Among 13 crystals of space group Fmmm, the search looks for a longitudinal speed of sound of 5.057 km/s, within 0.100 km/s. Each candidate receives its own calculation with PET-MAD-S 1.6 in UPET 0.3.1.

The table below lists the volume per atom for each candidate, taken from earlier calculations.

| candidate | volume per atom (Å³) |
|---|---|
| Hf2Te2H3F | 22.09 |
| NbW6 | 16.22 |
| Hf2Te2HF3 | 23.44 |
| Nb2F | 15.93 |
| NbMo4 | 16.19 |
| Ta2Mo | 17.22 |
| W2S3O3 | 18.81 |
| Nb3W2 | 17.26 |
| CdSi4 | 18.84 |
| Cs2Pd3S4 | 26.81 |
| W3Mo2Si10 | 13.31 |
| TaMo2 | 16.40 |
| Ti8Si7Ge | 14.69 |

For crystals of space group Fmmm, earlier results link a larger volume per atom to a lower longitudinal speed of sound in most cases. The choice of the next candidate follows this trend.

The search starts with Hf2Te2H3F, whose longitudinal speed of sound comes out at 3.978 km/s.

Since the value lies below the target, the search picks W2S3O3, whose volume per atom of 18.81 Å³ is smaller. It gives 6.489 km/s.

That is too high, so the next candidate has a larger volume per atom: CdSi4, with a volume per atom of 18.84 Å³. It gives 5.083 km/s.

The search ends here, after three runs, with this crystal as the answer.